# Target volume per atom for Zr3HfO8 (Amm2), varying the biaxial strain in the (001) plane

For Zr3HfO8 (Amm2), the biaxial strain in the (001) plane is varied until the volume per atom is 11.305 Å³ within 0.030 Å³. Each run is a PBE calculation in VASP 6.6.1. Runs are possible only at -3, -2, -1 and 0 %.

Starting at 0 %: 11.467 Å³. Current result too high, and stretching a crystal usually gives it more volume, so the search moves to -2 %. Result: 11.118 Å³. By a straight line through the last two points, the target lies at about -0.9 %. The run at -1 %, the closest setting available, gives 11.288 Å³. Close enough to 11.305 Å³, and the search stops here.